**Finding the pressure that gives BiFeO3 (R3c) a target maximum atomic spin moment**

This work finds, by PBE calculations with GPAW 26.7.0, the pressure for which the maximum atomic spin moment of BiFeO3 (R3c) equals 3.644 μB to within 0.009 μB. Within this study, simulations are restricted to 0, 5, 10, 15 and 20 GPa.

A first calculation at 0 GPa returns 3.703 μB. Starting from the outermost setting produced a result that was too high. This leaves one side of the range, and 10 GPa is tried next, giving 3.614 μB. The linear estimate from the last two runs is about 6.6 GPa. At 5 GPa, nearest to it, the result is 3.661 μB. Between the adjacent settings 5 GPa and 10 GPa, the results enclose the target of 3.644 μB. Neither lies within the tolerance, however. The best available setting is 5 GPa, giving 3.661 μB. A linear estimate puts the target at roughly 6.8 GPa.